This search varies the share of Ni replaced by Pt for ScNi (CsCl type) until its lattice parameter c comes within 0.01 Å of 5.40 Å. Each run uses PBEsol in Quantum ESPRESSO. Runs are possible only at 0, 33.3, 66.7 and 100 %.

A run at 33.3 % opens the search with 5.50 Å. The value is too high. To learn which way it moves, we run at 100 % as well and obtain 5.64 Å. The result moves further from the target, so we switch to the other side and run at 0 %. It yields 5.40 Å. This meets the target of 5.40 Å within the tolerance, and the search stops.